The aim is to identify, among 9 crystals that contain hydrogen, one with a minimum direct gap of 3.5 eV (within 0.2 eV), calculating candidates one after another with HSE06@PBE in GPAW. All crystal structures were relaxed beforehand with r2SCAN.

The table that follows gives the mean atomic mass of each candidate, known in advance.

```
candidate	mean atomic mass (u)
SrAlSnH (P3m1)	58.58
LiH2N (I-4)	5.74
AgHF2 (R-3m)	36.72
Mg2SiH2O5 (Imm2)	15.87
NaLi3H4 (Pmmm)	5.98
CsPbHCO3 (P-6m2)	57.30
TaHO2 (P4/mmm)	53.49
Na2PHO4 (P2_1)	17.74
CsKSnH6O6 (R3)	26.18
```

Earlier results for crystals that contain hydrogen show that those with a higher mean atomic mass mostly have a smaller minimum direct gap. This trend guided the choice of candidates. Calculation starts with CsPbHCO3, which gives 1.9 eV. Since the value falls short, a candidate with a lower mean atomic mass comes next. That is AgHF2 (36.72 u), which gives 3.6 eV. This matches 3.5 eV within the tolerance, and the search ends with this crystal.